## Finding the biaxial strain in the (010) plane that gives AuSn4 (Ccce) a chosen volume per atom

For AuSn4 (Ccce), the biaxial strain in the (010) plane is sought at which the volume per atom comes to 26.24 Å³ (within 0.03 Å³). The runs use PBE in GPAW. The accessible settings are limited to -0.8, 0, +0.8 and +1.6 %.

At -0.8 % the first run gives 25.93 Å³. So far the value is too low, and stretching a crystal usually gives it more volume. Hence the next run uses 0 %. Result: 26.14 Å³. Right direction, too short a step. Going further, to +0.8 %, gives 26.25 Å³. That is within the tolerance. The search stops here, after three runs.

In order, the runs were as follows.

| strain (%) | volume per atom (Å³) |
|---|---|
| -0.8 | 25.93 |
| 0 | 26.14 |
| 0.8 | 26.25 |